For AlAs (wurtzite), the biaxial strain in the plane normal to [001] is varied until the minimum direct gap equals 1.89 eV within 0.01 eV. Each run uses PBEsol in the unnamed plane-wave code. Runs are possible only at the following settings: -1.05, -0.34, -0.29 and 0 %.

The first run, at 0 %, gives 1.72 eV. Because the starting setting lies at the edge of the range and its result is too low, the remaining settings all lie on one side. Of these, -0.29 % is run next and yields 1.76 eV. Fitting a straight line to the last two results puts the target near -1.232 %. The run is made at -1.05 %, the nearest available setting, and gives 1.89 eV. The value is within the tolerance. The search ends.

All runs are collected in the following table in chronological order.

```
strain (%)  minimum direct gap (eV)
0                              1.72
-0.29                          1.76
-1.05                          1.89
```